Pressure needed for a chosen density in CuPd (CsCl type)

This search finds the pressure for which the density of CuPd (CsCl type) equals 11.91 g/cm³ within 0.03 g/cm³. Calculations: LDA, SIESTA 5.4.2. Calculations exist for 0, 4, 8, 12 and 16 GPa and for no other settings.

A first calculation at 0 GPa returns 11.25 g/cm³. The value so far is too low. Since pressure raises the density, the next setting is 8 GPa. It gives 11.65 g/cm³.

A linear estimate from the last two runs points to about 13.2 GPa. We run the nearest setting, 12 GPa, and get 11.84 g/cm³. The last step went the right way but not far enough. The next run, at 16 GPa, gives 12.01 g/cm³. No setting meets the target. 12 GPa and 16 GPa are neighbours, and the target of 11.91 g/cm³ lies between their results. Neither is within the tolerance. The closest is 12 GPa, with 11.84 g/cm³. A straight line between the two reaches 11.91 g/cm³ at about 13.6 GPa.